In this exercise we ask at which strain along [110] under uniaxial stress the density of BaSr2Sn3O9 (P4/mmm) reaches 6.511 g/cm³, within 0.004 g/cm³. We answer it with rigid-ion Morse calculations in LAMMPS 22 Jul 2025. The available settings are limited to 0, +0.8, +1.6 and +2.4 %.

We start at 0 %. The result is 6.588 g/cm³. With the result too high, we use a piece of physics: stretching a crystal usually lowers its density. That puts the next setting at +0.8 %, and the calculation gives 6.562 g/cm³. From the last two results, a straight line suggests about +2.37 %. So we try +2.4 %, the nearest available setting. The result is 6.508 g/cm³. The result falls within the tolerance, so the search is finished after three runs.